Target minimum direct gap across crystals that contain chlorine

Among 8 crystals that contain chlorine, one with a minimum direct gap of 3.47 eV, within 0.20 eV, is sought. Each candidate gets a separate r2SCAN calculation in the unnamed plane-wave code. Each candidate's mean atomic mass is known in advance and listed below.

| candidate | structure | mean atomic mass (u) |
|---|---|---|
| CuCl | zinc blende | 49 |
| ScCl3 | ReO3 type | 38 |
| KCl | rock salt | 37 |
| AgCl | CsCl type | 72 |
| LiCl | rock salt | 21 |
| AgCl | rock salt | 72 |
| NaZnCl3 | cubic perovskite | 39 |
| TlSnCl3 | cubic perovskite | 86 |

In earlier results for crystals that contain chlorine, those with a higher mean atomic mass mostly have a smaller minimum direct gap. The choice of candidate follows this trend.

First calculated is CuCl: 0.97 eV. Since the result lies below the target, LiCl comes next, with a lower mean atomic mass of 21 u. Its value is 7.29 eV. Linear estimate: a mean atomic mass of about 38 u. Nearest remaining candidate: ScCl3, at 38 u, giving 3.65 eV. The search ends here. This crystal meets the target of 3.47 eV.